The task is to find, among 8 films that contain gallium, one with an electron affinity of 5.008 eV, give or take 0.050 eV. Candidates are calculated one by one with PBEsol in Quantum ESPRESSO 7.5. Previous calculations supply the band gap of all the candidates, gathered in the table below.

```
candidate          crystal structure    film  band gap (eV)
AlGaSbP(11-20)                   R3m   6.1 Å            0.0
GaInP2(11-20)                    R3m  10.0 Å            0.9
Sc3Ga2N5(100)                   C2/m   9.0 Å            0.9
AlGa2P2N(11-20)                 P3m1   5.5 Å            0.6
ScAl2GaO6(10-10)               P-3m1  10.9 Å            2.4
CaLiGaAs2(11-20)                P3m1   4.2 Å            1.4
Ga3InP4(010)                      Cm   9.8 Å            0.9
ScAl2Ga3N6(10-10)               P31m   4.8 Å            1.7
```

Among films that contain gallium, a larger band gap has usually gone together with a smaller electron affinity. That pattern steers the search.

Beginning with ScAl2GaO6(10-10), we obtain an electron affinity of 3.674 eV. The last result is too low. Going to a smaller band gap means Sc3Ga2N5(100), with 0.9 eV, and its result is 3.464 eV. Sc3Ga2N5(100) goes the wrong way, which shows that the band gap alone does not decide the outcome. The search continues. Since the value is below the target, a crystal with a smaller band gap comes next. AlGaSbP(11-20), whose band gap is 0.0 eV, yields 5.012 eV. That settles it: this is the crystal that meets the target of 5.008 eV.